The task is to find, among 9 crystals that contain hafnium, a crystal with a formation energy of -0.909 eV/atom, to within 0.030 eV/atom, calculating one candidate at a time with BEEF-vdW in VASP.

For every candidate the mean atomic mass is already known, and here it is:

| candidate | mean atomic mass (u) |
|---|---|
| Zr2Hf2C (P4/mmm) | 110.29 |
| HfNb2C3 (P-3m1) | 66.72 |
| HfSiS4 (I4_1/amd) | 55.80 |
| HfWN2 (P-6) | 97.59 |
| HfW2C3 (P-3m1) | 97.03 |
| HfTi3N4 (I4/mmm) | 47.26 |
| Hf3Pd5 (P4/mmm) | 133.45 |
| HfSiSe4 (I4_1/amd) | 87.08 |
| Hf2TaC3 (I4/mmm) | 95.66 |

For crystals that contain hafnium, earlier results show that the mean atomic mass and the formation energy mostly rise together, with a higher mean atomic mass going along with a higher formation energy, and that guides the search.

Beginning with HfTi3N4, we get a formation energy of -1.647 eV/atom. Since that is too low, Hf2TaC3, with a higher mean atomic mass of 95.66 u, is next. Result: -0.908 eV/atom. That matches the target of -0.909 eV/atom, so this is the crystal the search was after.